The target is a band gap of 0.430 eV, within 0.060 eV. The candidates are 9 crystals of three elements. Each is calculated in turn with PBEsol+SOC in GPAW 26.7.0. The geometry of each crystal was first relaxed with PBEsol.

For every candidate, the mean atomic mass is already known. It is listed below.

```
candidate,mean atomic mass (u)
Si3Ge4Sn (P3m1),61.7
YNiSb (half-Heusler),89.8
ZrCu2P2 (P-3m1),56.1
AlBN2 (P3m1),16.5
ZnCd3Se4 (Pm),89.8
AlBAs2 (P-4m2),46.9
Zr2PC (P-3m1),56.4
Ag2AuSn2 (Aea2),130.0
GaAlP2 (P3m1),39.7
```

We limit the rule to crystals of three elements. For these, earlier results show that a higher mean atomic mass mostly means a smaller band gap. The next candidate is chosen accordingly. The search begins with Si3Ge4Sn. It gives 0.000 eV. The result lies below the target. So we move to a lower mean atomic mass. AlBAs2, with 46.9 u, gives 0.453 eV. This crystal fits. The search is complete after two runs.